There are 13 crystals that contain indium to choose from. We look for one with a maximum atomic spin moment of 0.83 μB, within 0.10 μB. The maximum atomic spin moment is calculated with r2SCAN in VASP 6.6.1, one candidate at a time. The mean nearest-neighbour distance of each candidate was calculated earlier. The next table gives these values.

| candidate | structure | mean nearest-neighbour distance (Å) |
|---|---|---|
| SrCrInO4 | I4mm | 2.02 |
| AlIn2RuO6 | R-3 | 1.96 |
| In2Os2O7 | Fd-3m | 2.05 |
| In2CuGeO6 | P-6m2 | 1.95 |
| KIn2MoF6 | Fm-3m | 2.32 |
| InCuSn2O6 | Amm2 | 2.02 |
| VInAgF6 | F-43m | 2.05 |
| MnInCo2 | Heusler | 2.60 |
| YInCo2 | Pmma | 2.60 |
| InNi3Au3Sn | Pmm2 | 2.54 |
| Eu2InHg | Heusler | 3.38 |
| InNi3Pd3Sn | Pmm2 | 2.52 |
| GaInCuO4 | R3m | 1.97 |

We know something about crystals that contain indium from earlier results. Their mean nearest-neighbour distance and maximum atomic spin moment mostly rise together. So a candidate with a larger mean nearest-neighbour distance likely has a larger maximum atomic spin moment.

1. We begin with MnInCo2, which gives 3.48 μB.
2. We are above the target. Next is AlIn2RuO6, with a smaller mean nearest-neighbour distance of 1.96 Å. Its result is 0.82 μB.

The result is close enough to the target. This crystal is the answer.